Which of 9 crystals of space group Pm-3m has a volume per atom of 15.965 Å³, within 0.700 Å³? The volume per atom was calculated with PBEsol in VASP, one candidate at a time. The candidates are listed below together with their mean atomic mass, which was already available.

| candidate | mean atomic mass (u) |
|---|---|
| CsRb3H4 | 49.2 |
| ZnFe3C | 49.0 |
| LaPb3S4 | 111.1 |
| LuTi3H8 | 27.2 |
| Mg3FeO4 | 24.1 |
| GaFe3P | 53.6 |
| GaFe3O | 50.7 |
| Sc3PbC | 70.8 |
| Li4Cl3F | 19.1 |

Among crystals of space group Pm-3m, a higher mean atomic mass has mostly gone with a larger volume per atom in earlier results, and the search uses this. Starting with LaPb3S4, the calculated volume per atom is 25.789 Å³. Too high, so we looked for a lower mean atomic mass. The choice is GaFe3P, whose mean atomic mass is 53.6 u, and the result is 13.789 Å³. A straight line through the last two results puts the target at a mean atomic mass of about 64.0 u. Of the crystals left, Sc3PbC comes nearest (70.8 u), and it gives 18.343 Å³. The search ends without a crystal to report. Its rule and the results so far say the mean atomic mass should lie between 53.6 u and 70.8 u, yet every candidate left untried falls outside that range. The nearest result was 13.789 Å³, for GaFe3P. The target had been 15.965 Å³, and three runs were made in total.